## A crystal of specified longitudinal speed of sound from crystals that contain iron

Among 14 crystals that contain iron, one with a longitudinal speed of sound of 7.73 km/s, within 0.10 km/s, is sought. Candidates are calculated one at a time with PET-OMat-S in UPET 0.3.1.

The table lists the volume per atom of each candidate, as obtained in earlier calculations.

```
candidate           volume per atom (Å³)
La3Al2FeO9 (Cmmm)                 11.193
ZrFe3Mo3Sn6 (Cmm2)                18.397
MnFeB2 (Pmn2_1)                    8.189
FeNi2Ir3 (P3m1)                   12.873
Fe2Te3Se (Pm)                     20.093
Fe2Co4Ni (C2/m)                   11.102
Mn2FeCo (Heusler)                 11.247
AlFe5Si4 (P4/mmm)                 10.688
Fe2CoNiB4 (Pm)                     7.887
MnFe2Co (P2/m)                    11.322
MnFe2Ni8Pd (P4mm)                 11.509
MnFeNi (I4mm)                     11.316
Fe6CoPd (Amm2)                    12.252
Fe2CoPt (Immm)                    12.753
```

Among crystals that contain iron, those with a larger volume per atom have mostly had a lower longitudinal speed of sound in earlier results, and the choice of candidates follows this.

First candidate: MnFeNi, giving 4.78 km/s. Too low, hence a smaller volume per atom. Fe2CoNiB4, at 7.887 Å³, gives 7.85 km/s. By a straight line through the last two results, the target lies at a volume per atom of about 8.021 Å³. MnFeB2 (8.189 Å³) is nearest and yields 8.18 km/s. The result for MnFeB2 goes the wrong way, showing that volume per atom is not all that counts. The search continues. Since the value is too high, the search moves to a larger volume per atom: AlFe5Si4 (10.688 Å³), giving 7.76 km/s. This crystal meets the target 7.73 km/s within the tolerance and ends the search after four runs.